Candidates from a set of 10 crystals of space group I4_1/amd are calculated one at a time with revPBE in VASP, until one shows a density of 10.41 g/cm³ within 0.40 g/cm³. The table below lists the mean atomic mass of each candidate, which is known beforehand.

| candidate | mean atomic mass (u) |
|---|---|
| Ge | 73 |
| Ni | 59 |
| Sn | 119 |
| Cu | 64 |
| Au | 197 |
| HfSiO4 | 45 |
| Li | 7 |
| Pt | 195 |
| Pd | 106 |
| Co | 59 |

Earlier results for crystals of space group I4_1/amd show that those with a higher mean atomic mass mostly have a higher density, and this trend guides the choice among the candidates.

1. A first calculation for Ge gives 6.12 g/cm³.
2. The value falls short of the target, and we choose Pd, whose mean atomic mass is higher at 106 u. It gives 10.26 g/cm³.

With this result, the search finds the crystal that matches the target of 10.41 g/cm³.